Crystals of space group R3m screened for a target effective electron mass

Task: among 8 crystals of space group R3m, find one with an effective electron mass of 0.292 mₑ ± 0.050 mₑ. Candidates are calculated one by one with PBEsol in VASP 6.6.1.

The table below lists the band gap for each candidate, as obtained in earlier calculations.

| candidate | band gap (eV) |
|---|---|
| Zn3CdSiSnO8 | 1.024 |
| AgCNO | 1.698 |
| Li3NbTeS3 | 2.221 |
| Zn4Te3Se | 0.632 |
| LiAlTe2 | 0.357 |
| Mg2SbCl | 0.545 |
| InGe3H3O6 | 2.134 |
| YCuSeO | 0.912 |

The selection was guided by earlier results for crystals of space group R3m, according to which those with a larger band gap mostly have a larger effective electron mass. For Li3NbTeS3, taken first, the effective electron mass is found to be 1.727 mₑ. To bring the value down, Mg2SbCl is calculated (band gap 0.545 eV, smaller): 0.287 mₑ. With this result the search ends, since this crystal is the one being looked for.